Which of the crystals that contain lithium has the wanted density of states near the Fermi level

Which of 9 crystals that contain lithium has a density of states near the Fermi level of 0.380 states/eV per atom, within 0.020 states/eV per atom? We calculate the density of states near the Fermi level one candidate at a time with PW91 in VASP. The relaxed structures come from PBEsol.

We already have the mean atomic mass for each crystal, listed below.

| candidate | structure | mean atomic mass (u) |
|---|---|---|
| Li2InPd | F-43m | 58.78 |
| LiMnPd2 | Heusler | 68.68 |
| Li4NiPdAs4 | C2/m | 49.26 |
| LiMnBi2 | P4/nmm | 119.96 |
| LiSi | Immm | 17.51 |
| LiZr2Hf | Pmm2 | 91.97 |
| Li4InAg2Bi | R3m | 70.91 |
| LiGe | Immm | 39.78 |
| Li2AlCuAs2 | R3m | 42.38 |

Earlier results show a trend for crystals that contain lithium. A higher mean atomic mass usually comes with a higher density of states near the Fermi level. We choose candidates with this in mind. We start with LiZr2Hf, which gives 1.230 states/eV per atom. This is too high, so we pick a crystal with a lower mean atomic mass: LiSi, at 17.51 u. It gives 0.185 states/eV per atom. Fitting a straight line to the last two results points to about 31.40 u in mean atomic mass. Among those left, LiGe is nearest with 39.78 u. Its result is 0.177 states/eV per atom. LiGe does not follow the rule of thumb and lands further off. The mean atomic mass is not the whole story. We go on. Since the result is too low, the next candidate has a higher mean atomic mass: Li2InPd, at 58.78 u, giving 0.368 states/eV per atom. This is the crystal we wanted. We stop here.